Using PBEsol in VASP, we look for a crystal with a density of states near the Fermi level of 0.74 states/eV per atom, within 0.03 states/eV per atom, among 16 crystals that contain iron. The candidates are calculated one by one. The crystal structures had been relaxed with PBE before these calculations.

The table below lists the mean atomic mass of each candidate, which is already known.

```
candidate           mean atomic mass (u)
FeNi4Pt2 (R-3m)                       97
FeCu2GeS4 (I-42m)                     48
FeCoB2 (Amm2)                         34
LiFeP (P4/nmm)                        31
FeSb (NiAs type)                      89
Fe3Co (Cmmm)                          57
Mn3Fe2Ni5 (P4/mmm)                    57
MnFeNiPt (Pmmm)                       91
CaFeO2 (P4/mmm)                       32
CaFe2PbO6 (P4/mmm)                    45
FeCo2Ni (Pmm2)                        58
FeNiB2 (Amm2)                         34
FeCo2NiB2 (Cm)                        42
FeGe (P2_13)                          64
FeO (NiAs type)                       36
LaFeSO2 (P4/mmm)                      52
```

Among crystals that contain iron, earlier results show the density of states near the Fermi level mostly rising with the mean atomic mass: a higher mean atomic mass usually means a higher density of states near the Fermi level. This guides the search.

We start with FeNi4Pt2. Its density of states near the Fermi level is 1.42 states/eV per atom.

The result is above the target. We therefore pick a crystal with a lower mean atomic mass, LaFeSO2 (52 u), and get 0.57 states/eV per atom.

The value is too low, so we choose FeGe, which has a higher mean atomic mass of 64 u. The calculation gives 0.88 states/eV per atom.

Fitting a straight line through the last two results, the target lies near a mean atomic mass of 59 u. So we try FeCo2Ni, with a mean atomic mass of 58 u, and obtain 0.88 states/eV per atom.

The value is too high, so we choose Fe3Co, which has a lower mean atomic mass of 57 u. The calculation gives 0.74 states/eV per atom.

That meets the target of 0.74 states/eV per atom within the tolerance, so this is the crystal we wanted.